To answer at which biaxial strain in the (0001) plane the band gap of BN (P6_3/mmc) reaches 4.73 eV within 0.01 eV, runs with HSE06@PBE in GPAW are carried out. The crystal structures had been relaxed beforehand with r2SCAN+rVV10. Only the settings -0.5, 0, +0.5 and +1 % were available for the runs.

At 0 %, the first run yields 4.81 eV. One run does not reveal in which direction a lower value lies, so a second run is made at -0.5 %. The result is 4.86 eV.

Linear estimation from the last two runs gives about +0.80 %. Of the available settings, +1 % lies nearest, and it yields 4.73 eV. Since this result is close enough to the target of 4.73 eV, the search ends.